### Selecting from lithium-doped crystals by substitution energy

We look for a crystal among 8 lithium-doped crystals with a substitution energy of -0.67 eV, to within 0.09 eV. Each candidate is calculated separately, using rev-vdW-DF2 in VASP.

For each candidate, the change in volume per atom is already available from earlier calculations. The values are as follows.

| candidate | crystal structure | defect | change in volume (%) |
|---|---|---|---|
| MgZnCl4 | P-4m2 | Li-doped, cell of 24 atoms | -1.391 |
| CuSn3O4 | P4mm | Li-doped, cell of 32 atoms | -0.497 |
| ZnCdHgS3 | C2 | Li-doped, cell of 24 atoms | -0.696 |
| ScGeSbTe4 | R3m | Li-doped, cell of 28 atoms | -1.271 |
| CdSiGe2Te5 | P3m1 | Li-doped, cell of 36 atoms | -1.460 |
| GeSb2S4 | R3m | Li-doped, cell of 28 atoms | -1.186 |
| SnSe2 | CdI2 type | Li-doped, cell of 27 atoms | -6.807 |
| Zn3In2S6 | P3m1 | Li-doped, cell of 33 atoms | 0.048 |

The search is guided by a trend seen in earlier results for lithium-doped crystals. Those with a larger change in volume per atom mostly have a lower substitution energy.

We start with Li-doped SnSe2, which gives 0.85 eV.

Too high, so we choose a larger change in volume per atom. The next candidate is Li-doped CdSiGe2Te5 (-1.460 %), which gives -0.64 eV.

This is the crystal the search was looking for.